We go through 13 crystals that contain selenium one at a time, computing the band gap with PBEsol in Elk, until one lands within 0.080 eV of 0.372 eV. Before these calculations, another method, r2SCAN, relaxes the crystal structures. Known beforehand for all candidates, the mean atomic mass is:

```
candidate	mean atomic mass (u)
InCuGeSe4 (I-4)	81.0
InCuSe2 (P-4m2)	84.1
Zn4Se3S (Pm-3m)	66.3
BeSe (zinc blende)	44.0
CdHgSnSe3 (P3m1)	111.4
CuRh2Se4 (spinel)	83.6
ZnBeTeSe (Pmm2)	70.2
Sn4TeSeS2 (C2/m)	93.2
Sr3Te2Se (P-6m2)	99.5
CaSe (rock salt)	59.5
Al2GeSe (I-42d)	51.4
HgSe (wurtzite)	139.8
Zn2SeS (P-4m2)	60.4
```

For crystals that contain selenium, earlier results link a higher mean atomic mass to a smaller band gap in most cases. That guides which candidate comes next.

First candidate: Sn4TeSeS2. Its band gap comes out at 0.000 eV. That is too low, so we move to a crystal with a lower mean atomic mass: CuRh2Se4, at 83.6 u. It gives 0.000 eV. The result lies below the target. Next is ZnBeTeSe, whose mean atomic mass is lower (70.2 u), and it yields 1.393 eV. A straight line through the last two results puts the target at a mean atomic mass of about 80.0 u. Of the candidates left, InCuGeSe4 comes nearest (81.0 u) and gives 0.661 eV. The search ends with no match after four runs. Judging by the results and the guiding rule, the wanted mean atomic mass lies between 81.0 u and 83.6 u, but the untried candidates offer nothing there. The best result remains 0.661 eV for InCuGeSe4.